# Thickness of a hydrogen-capped film with (11-20) faces needed for a given band gap in SiGe (P-3m1)

Which thickness of a hydrogen-capped film with (11-20) faces gives SiGe (P-3m1) a band gap of 1.461 eV, within 0.080 eV? Runs with PBE in CP2K settle it. The search is limited to 4, 5.9, 7.9 and 9.9 Å, as runs at other settings are not possible.

First run: 5.9 Å, result 1.999 eV. The value is above the target. With one run the direction is unknown, so a second run follows at 9.9 Å. It gives 1.174 eV. With the target between 5.9 Å and 9.9 Å, 7.9 Å is tried next. It gives 1.486 eV. This meets the target of 1.461 eV within the tolerance, and the search ends after three runs.